**Selecting among crystals of space group F-43m by effective hole mass**

We search 9 crystals of space group F-43m for one with an effective hole mass of 0.643 mₑ. A deviation of up to 0.030 mₑ is accepted. Each candidate is calculated in turn with LDA in VASP. Earlier calculations give the band gap of each candidate. The table lists them.

```json
[
  {"candidate": "KTlTeCl6", "band gap (eV)": 2.13},
  {"candidate": "NaLiZn3Te4", "band gap (eV)": 1.17},
  {"candidate": "MgZrAlIr", "band gap (eV)": 1.00},
  {"candidate": "CaY4CdSe8", "band gap (eV)": 1.14},
  {"candidate": "Si7Ge8Sn", "band gap (eV)": 0.36},
  {"candidate": "MgZrInIr", "band gap (eV)": 0.77},
  {"candidate": "MgZrTlIr", "band gap (eV)": 0.69},
  {"candidate": "BaSrTiSnO6", "band gap (eV)": 3.14},
  {"candidate": "Si7SnC8", "band gap (eV)": 1.39}
]
```

Among crystals of space group F-43m, a larger band gap mostly goes with a larger effective hole mass. Earlier results show this. We use it to choose the next candidate.

We start with CaY4CdSe8. The calculation gives 0.469 mₑ.

The value lies below the target. So the next candidate should have a larger band gap. We take Si7SnC8, whose band gap is 1.39 eV. The result is 0.652 mₑ.

This is within the tolerance of the target. This crystal is the one we were looking for.